# Cd2Ag4GeSnS8 (Pm): choice of pressure for a target lattice parameter b

At what pressure does the lattice parameter b of Cd2Ag4GeSnS8 (Pm) reach 7.7559 Å, within 0.0100 Å? Calculations with r2SCAN in VASP answer this. The choice of setting is limited to 0, 1.5, 3 and 4.5 GPa.

At 0 GPa, the first result is 7.9207 Å.

So far the result is too high. Since pressure usually shortens the lattice parameters, the search moves to 1.5 GPa. The value there is 7.8373 Å.

The last two points, joined by a straight line, meet the target at about 3.0 GPa. The closest setting on offer is 3 GPa. There the value is 7.7554 Å.

The result meets the target within the tolerance. No further runs are needed.

The complete set of runs is tabulated here in sequence.

| pressure (GPa) | b (Å) |
|---|---|
| 0 | 7.9207 |
| 1.5 | 7.8373 |
| 3 | 7.7554 |